### A search among films with (10-10) faces that contain gold for a chosen surface energy

Goal: a surface energy of 1.050 J/m², to within 0.020 J/m². The candidates are 12 films with (10-10) faces that contain gold. PET-OMAD-S calculations in UPET 0.3.1 are run for one at a time. Below is the mean nearest-neighbour distance of each candidate, taken from earlier calculations.

\begin{tabular}{lrrr}
\hline
candidate & crystal structure & film & mean nearest-neighbour distance (Å) \\
\hline
LiAuSn2(10-10) & P-3m1 & 3.7 Å & 2.69 \\
AuPd2Te6(10-10) & P-31m & 12.3 Å & 2.65 \\
LiAuSn(10-10) & P6\_3/mmc & 12.3 Å & 2.77 \\
CuAu2Sn3(10-10) & P-3m1 & 3.7 Å & 2.66 \\
AuPdSn2(10-10) & P-3m1 & 3.7 Å & 2.67 \\
CuAu5Sn6(10-10) & P-3m1 & 3.7 Å & 2.71 \\
AuPd(10-10) & R-3m & 5.7 Å & 2.72 \\
CuAuSn2(10-10) & P-3m1 & 11.0 Å & 2.64 \\
AuSn(10-10) & NiAs type & 7.5 Å & 2.77 \\
BaAu5(10-10) & P6/mmm & 16.0 Å & 2.83 \\
CuAuSb2(10-10) & P-3m1 & 14.9 Å & 2.65 \\
LiAuF6(10-10) & R-3 & 4.3 Å & 1.82 \\
\hline
\end{tabular}

We can use a trend here. Earlier results for films with (10-10) faces that contain gold show that the surface energy is mostly higher where the mean nearest-neighbour distance is larger. This points to the next candidate. For AuPd2Te6(10-10), the first candidate, the calculation gives 0.737 J/m². Too low. We move to a larger mean nearest-neighbour distance and pick LiAuSn(10-10) (2.77 Å). The result is 1.065 J/m². That is close enough to 1.050 J/m². The search ends after two runs.